Among 8 crystals of three elements, one with a band gap of 3.058 eV within 0.080 eV is sought. Candidates are calculated one after another using PW91 in ABINIT 10.8.3. The calculations start from structures that had already been relaxed with r2SCAN.

The following table gives the known mean atomic mass of every candidate.

| candidate | structure | mean atomic mass (u) |
|---|---|---|
| Ge2SnO6 | C2 | 40 |
| TiSiO4 | F-43m | 23 |
| Tl3AsSe3 | R3m | 132 |
| Na3YBr6 | Fm-3m | 64 |
| Tl3BiSe3 | R3m | 151 |
| Ge2SnS6 | C2 | 51 |
| BiSI | Pnma | 123 |
| NaAgCl2 | P-3m1 | 50 |

The choice of candidates rests on a trend seen in earlier results for crystals of three elements, where a higher mean atomic mass mostly comes with a smaller band gap.

BiSI is taken first and gives 1.815 eV. This is too low, so a crystal with a lower mean atomic mass is taken next: Na3YBr6, whose mean atomic mass is 64 u. It gives 3.100 eV. This crystal thus meets the target of 3.058 eV within the tolerance and ends the search after two runs.